Adjusting strain along [001] under uniaxial stress in MnCo2Pb (Heusler) until the transverse strain matches the target

I want to find the strain along [001] under uniaxial stress at which the transverse strain of MnCo2Pb (Heusler) reaches -0.71 %, within 0.07 %, using SevenNet-0 calculations in SevenNet 0.13.0. My runs have to be done at one of -1.5, -0.75, +0.75 and +1.5 %.

The first run, at +0.75 %, gives -0.34 %. Result is too high. From physics, a crystal that is stretched in one direction usually shrinks across it. Next I ran +1.5 %, and it gave -0.67 %. That matches -0.71 % within tolerance. Done.